# Screening crystals of the CdI2 type for a target elastic constant C11

The question is which of 8 crystals of the CdI2 type has an elastic constant C11 of 84 GPa, within 3 GPa. The elastic constant C11 is calculated with LDA in CP2K, one candidate at a time.

Previous calculations have already provided the mean nearest-neighbour distance of all candidates, as shown here:

| candidate | mean nearest-neighbour distance (Å) |
|---|---|
| VI2 | 2.7804 |
| ZrS2 | 2.5280 |
| Al2Co | 2.4008 |
| TiSe2 | 2.5156 |
| GeSe2 | 2.5450 |
| SnSe2 | 2.6998 |
| ZrSe2 | 2.6574 |
| VSe2 | 2.4446 |

A rule of thumb from earlier work on crystals of the CdI2 type: where the mean nearest-neighbour distance is larger, the elastic constant C11 is mostly lower. This guides the choice here. First up is ZrS2, with an elastic constant C11 of 153 GPa. To bring the value down, the next candidate needs a larger mean nearest-neighbour distance. That is SnSe2, with 2.6998 Å, which gives 114 GPa. The linear estimate through the last two runs is a mean nearest-neighbour distance near 2.8320 Å. The best match left is VI2, with 2.7804 Å, giving 70 GPa. So the search ends without a hit. Going by the results so far and the rule that guided the search, the crystal we want should have a mean nearest-neighbour distance between 2.6998 Å and 2.7804 Å, but none of the candidates left untried falls in that window. The closest we got was VI2's, at 70 GPa, after three runs.